This search covers 17 crystals that contain molybdenum. The target minimum direct gap is 2.071 eV, with a tolerance of 0.060 eV. One candidate at a time is calculated with vdW-DF-C09, using SIESTA.

Earlier calculations give the volume per atom of each candidate. The table lists them.

```
candidate,structure,volume per atom (Å³)
Tl2MoO6,P-31m,13.00
WMoTe2Se2,P-6m2,22.43
MoTe2,P6_3/mmc,25.34
Ba2CaMoO6,I4/m,14.60
Mo2Te3Se,Pmn2_1,24.04
MoTeSe,Pm,22.96
Mo2TeS3,P3m1,19.01
Al2MoO6,P-31m,9.42
MoSeS,P-6m2,18.79
MoO3,Pnma,12.31
WMoO4,P-6m2,11.29
WMoTe2S2,Cm,20.93
In2MoO6,P-31m,11.97
MoSeS,R3m,18.61
MoS2,P6_3/mmc,17.31
MoSnO5,P2_1/m,12.32
WMoTeS3,P2_1/m,19.48
```

We use a rule from earlier results for crystals that contain molybdenum. In these crystals, the minimum direct gap mostly falls as the volume per atom rises. So a larger volume per atom points to a smaller minimum direct gap.

1. The first crystal tried is Mo2TeS3. The result is 0.999 eV.
2. The result is too low. The search moves to a smaller volume per atom. The next candidate is Al2MoO6, at 9.42 Å³. It yields 2.087 eV.

This is within the tolerance of the target. This crystal is the one we were looking for.